Among 12 crystals of space group P3m1, one with a mean nearest-neighbour distance of 1.8731 Å, within 0.0400 Å, is sought. Candidates are calculated one at a time with SevenNet-0 in SevenNet. Already known for all candidates is the mean atomic mass:

```
candidate   mean atomic mass (u)
Zn2SnO3                       50
MgHgTeSe                     108
LiGaO2                        27
Al2InB3N6                     24
Zn3TeS2                       65
Ni3PtTe3Se                   104
ZnIn6SnN8                     62
Al2CuAg                       56
ZrHfTaN3                      82
Ga3SbAsP                      73
Si3GeO8                       24
In2NiCu2Au                   102
```

Among crystals of space group P3m1, those with a higher mean atomic mass have mostly had a larger mean nearest-neighbour distance in earlier results, and the choice of candidates follows this. First candidate: Zn3TeS2, giving 2.4111 Å. Since the value is too high, the search moves to a lower mean atomic mass: Si3GeO8 (24 u), giving 1.6211 Å. A straight line through the last two results puts the target at a mean atomic mass of about 37 u. Of those left, LiGaO2 comes nearest (27 u) and gives 1.8569 Å. The value falls inside the tolerance, so the search stops with this crystal.